# Identification of a crystal with a specified work function among films that contain magnesium

Among 15 films that contain magnesium, the one with a work function of 4.19 eV, within 0.08 eV, is sought. The work function is calculated with PBEsol in the unnamed code for one candidate at a time.

The mean nearest-neighbour distance of each candidate, known from earlier calculations, is listed below.

| candidate | crystal structure | film | mean nearest-neighbour distance (Å) |
|---|---|---|---|
| Mg3Sn(0001) | P6_3/mmc | 12.9 Å | 3.101 |
| MgZnCuP2(11-20) | – | 8 Å, Cu at the surface | 2.357 |
| MgSi(010) | P-1 | 5.8 Å | 2.555 |
| LiMgAs(100) | P4/nmm | 9.8 Å | 2.550 |
| Mg2Si(311) | antifluorite | 17.2 Å | 2.658 |
| CeMgAl6(111) | – | 10 Å, Mg at the surface | 2.873 |
| MgGa5Pt6(110) | – | 10 Å, Mg at the surface | 2.519 |
| MgGa3Ni4(10-10) | R-3m | 5.9 Å | 2.393 |
| MgTi3Pd2(101) | – | 12 Å, Mg at the surface | 2.676 |
| BaMgAgGe2(100) | I-4m2 | 4.5 Å | 2.721 |
| Mg4NiO5(100) | C2/m | 12.8 Å | 2.012 |
| BaMgCdGe2(100) | – | 9 Å, Cd at the surface | 2.801 |
| MgFeF4(100) | – | 10 Å, F at the surface | 1.978 |
| MgMoN2(11-20) | P6_3/mmc | 5.8 Å | 1.989 |
| MgZnO2(100) | Cmmm | 7.8 Å | 1.895 |

Candidates are selected using a trend found in earlier results for films that contain magnesium: those with a larger mean nearest-neighbour distance mostly have a smaller work function.

As the first candidate, MgGa5Pt6(110) is calculated, and its work function comes out as 3.76 eV. The last result falls short of the target. A candidate with a smaller mean nearest-neighbour distance is therefore calculated: MgZnCuP2(11-20) (2.357 Å), which yields 4.90 eV. Drawing a straight line through the last two points, the target should sit near a mean nearest-neighbour distance of 2.458 Å. MgGa3Ni4(10-10) is nearest among those left, with 2.393 Å, and comes out at 4.21 eV. The search ends here, since this crystal reaches the target of 4.19 eV within the tolerance after three runs.